At which pressure does the volume per atom of NaBr (rock salt) come to 23.2 Å³, within 0.2 Å³? To answer this, PET-OMat-S+D3(BJ) calculations are run in UPET at several settings. Runs are available only at the following settings: 0, 1.5, 3 and 6 GPa.

The search starts at 0 GPa, where the result is 25.6 Å³.

The current result is too high. Since pressure lowers the volume per atom, the next setting is chosen on the side that corrects this, which is 1.5 GPa. It gives 24.3 Å³.

A linear estimate from the last two results places the target near 2.8 GPa. The next run is therefore at 3 GPa, the closest setting available, and it gives 23.1 Å³.

This result is within the tolerance, so the search ends here.